We sought the strain along [0001] under uniaxial stress at which the mean nearest-neighbour distance of YCl3 (P6_3/m) reaches 2.750 Å, within 0.001 Å. The mean nearest-neighbour distance was calculated with PBEsol in VASP. Only -2.4, -1.6, -0.8 and 0 % are available as settings for the runs.

At −1.6 %, the result is 2.734 Å. It is known that stretching a crystal usually moves its atoms apart. The result so far was too low, so the next setting was −0.8 %. This gave 2.742 Å. The linear estimate is 0.00 %. The nearest setting we can use is 0 %. It gives 2.750 Å. This meets the target within the tolerance. The search required three runs.